This search covers 10 titanium-doped crystals. The goal is a maximum gap near the Fermi level of 2.30 eV within 0.08 eV, and candidates are calculated one after another using r2SCAN in VASP 6.6.1. The distances to the site's neighbours of the candidates, known from earlier calculations, are as follows:

| candidate | crystal structure | defect | mean distance to neighbours (Å) |
|---|---|---|---|
| KNbO3 | R3m | Ti-doped, cell of 35 atoms | 1.88 |
| SnS2 | Fd-3m | Ti-doped, cell of 24 atoms | 2.47 |
| KLiNb2O6 | C2 | Ti-doped, cell of 30 atoms | 1.95 |
| Li2TaSbO6 | R3 | Ti-doped, cell of 40 atoms | 1.98 |
| BiVO4 | I4_1/amd | Ti-doped, cell of 36 atoms | 1.82 |
| SiGeO4 | Cmmm | Ti-doped, cell of 24 atoms | 1.92 |
| Y2ScInN4 | R3m | Ti-doped, cell of 32 atoms | 2.21 |
| Sc5InN6 | Cmmm | Ti-doped, cell of 24 atoms | 2.18 |
| AlFeBi2O6 | R3 | Ti-doped, cell of 40 atoms | 2.05 |
| Sc5AlN6 | C2/m | Ti-doped, cell of 24 atoms | 2.15 |

In earlier results for titanium-doped crystals, candidates with a larger distance to the site's neighbours mostly showed a smaller maximum gap near the Fermi level. That trend guides the selection here. Starting with Ti-doped KNbO3, we obtain 2.47 eV. Since the value is too high, the next choice is Ti-doped SiGeO4, whose distance to the site's neighbours of 1.92 Å is larger. It yields 2.46 eV. That is above the target, so the next candidate should have a larger distance to the site's neighbours: Ti-doped KLiNb2O6, whose distance to the site's neighbours is 1.95 Å. It gives 2.27 eV. This crystal falls within the tolerance of the target, so the search ends with it.